## Finding the thickness of a film with (110) faces that gives AlP (zinc blende) a chosen electron affinity

The thickness of a film with (110) faces is adjusted until the electron affinity of AlP (zinc blende) lies within 0.040 eV of 4.329 eV. Each run uses PBE as implemented in the unnamed plane-wave code. The calculations are available only at the following settings: 3.9, 7.7, 11.6 and 15.5 Å.

The initial setting is 11.6 Å. It gives 4.453 eV.

This value is too high. A single run does not show which way to go, so a second run is made at 7.7 Å. It gives 4.348 eV. The result meets the target of 4.329 eV within the tolerance. No further run is needed, and the search ends after two runs.